Objective: find the biaxial strain in the (0001) plane at which the volume per atom of Si3Ge4Sn2C (R3m) reaches 22.651 Å³ within 0.060 Å³. Each run is a GFN1-xTB calculation in tblite. Runs are available only at the following settings: -1.5, 0, +1.5 and +3 %.

At 0 %, the calculated value is 21.880 Å³.

The current result is too low. It is known that stretching a crystal usually gives it more volume. Accordingly, +3 % is chosen next. Result: 22.619 Å³. The result agrees with the target of 22.651 Å³ within the tolerance. The search is complete after two runs.